## Progress on matching a set ionisation energy among films with (001) faces

Using PW91 in SIESTA 5.4.2, we searched among 9 films with (001) faces for one whose ionisation energy is 7.186 eV, allowing a deviation of 0.090 eV, and calculated the candidates one by one. Structural relaxation had already been carried out with PBEsol before these values were calculated. For each of the candidates, the band gap is available from previous calculations, as shown below.

```
candidate      crystal structure                    film  band gap (eV)
NaClO4(001)                 Cmcm                  10.7 Å           5.70
HfSO(001)                  P2_13                  11.3 Å           2.10
MnO2(001)                   Pnma                   9.3 Å           0.45
TiO2(001)                   C2/m                   6.3 Å           2.56
ScN(001)               rock salt                   4.5 Å           0.46
YNbO4(001)                  P2/c                   5.3 Å           4.08
OsSe2(001)                  Pa-3                   5.9 Å           0.21
Al2Si2O7(001)                  –  9 Å, Al at the surface           4.85
MgGeO3(001)                 C2/c                   7.6 Å           1.87
```

Earlier results for films with (001) faces show that those with a larger band gap mostly also have a higher ionisation energy, and this was used to guide the choice of candidates.

A first calculation, for OsSe2(001), yielded an ionisation energy of 4.762 eV.

With the value below the target, we moved to YNbO4(001), whose band gap of 4.08 eV is larger, and found 7.124 eV.

The target of 7.186 eV is therefore met by YNbO4(001), with a value of 7.124 eV, and two runs were needed to find it.